Among 9 crystals of space group P6_3/mmc, which one has a transverse speed of sound of 3.91 km/s, within 0.10 km/s? PET-MAD-S 1.6 calculations in UPET 0.3.1 are run for one candidate at a time. Earlier calculations give the volume per atom of each candidate:

```
candidate  volume per atom (Å³)
Si                       20.194
Ta3Al3C5                 11.168
NbMo2N3                  10.281
ScInO3                   12.775
CuAu2Sn3                 21.478
Zr2RuC                   15.654
InCuO2                   13.646
Mg3Sn                    22.273
Ti2Al3C4                 10.781
```

For crystals of space group P6_3/mmc, earlier results indicate that the transverse speed of sound is mostly lower where the volume per atom is larger. The search uses this to decide which candidate to try.

Starting with Zr2RuC gives a transverse speed of sound of 3.34 km/s. Too low, so the search moves to a smaller volume per atom. InCuO2 has 13.646 Å³ and gives 2.40 km/s. The result for InCuO2 moved away from the target, against the rule of thumb. So the volume per atom is not all that counts. The search goes on. To bring the value up toward the target, we take NbMo2N3, with a smaller volume per atom of 10.281 Å³. Its result is 4.55 km/s. A straight line through the last two results puts the target at a volume per atom of about 11.283 Å³. Of the candidates left, Ta3Al3C5 comes nearest, with 11.168 Å³. It gives 3.91 km/s. That matches 3.91 km/s. Search done after four runs.